Tuning the strain normal to the plane of TaSi2C3 (P3m1) by biaxial strain in the (0001) plane

I want the biaxial strain in the (0001) plane at which the strain normal to the plane of TaSi2C3 (P3m1) reaches 0.5 %, within 0.1 %. I calculate it with PBEsol in VASP 6.6.1. Runs are possible at -1, -0.5, +0.5 and +1 % only.

The first run, at +1 %, gives -0.5 %. The value so far is too low. Since a crystal that is stretched in a plane usually gets thinner across it, I moved to +0.5 %, which gave -0.2 %.

From a straight line through the last two runs: about -0.67 %. Next run at -0.5 %, the closest I can use. Result: 0.2 %. Drawing a straight line through the last two results, I expect the target at about -1.25 %. At -1 %, the nearest setting, the result is 0.5 %. That is within the tolerance, so I stop here.